Task for Zr2HfTiO8 (C222): tune the strain along [001] under uniaxial stress until the minimum optical phonon frequency hits 89.4 cm⁻¹, within 0.5 cm⁻¹. All runs use PBEsol in the unnamed plane-wave code. The only settings we can calculate are -1.6, -0.8, 0, +0.8 and +1.6 %.

Starting point +1.6 %. Result: 95.9 cm⁻¹. Since the first run already uses an extreme setting and its value is too high, the search can only move one way. 0 % is next and gives 91.9 cm⁻¹.

We fit a straight line to the last two runs, which hits the target near -1.00 %. The run at -0.8 %, closest to that, gives 89.5 cm⁻¹. The value is close enough to 89.4 cm⁻¹, so the search closes after three runs.

Here are the runs from this entry, in the order they ran.

| strain (%) | min. optical phonon at Γ (cm⁻¹) |
|---|---|
| 1.6 | 95.9 |
| 0 | 91.9 |
| -0.8 | 89.5 |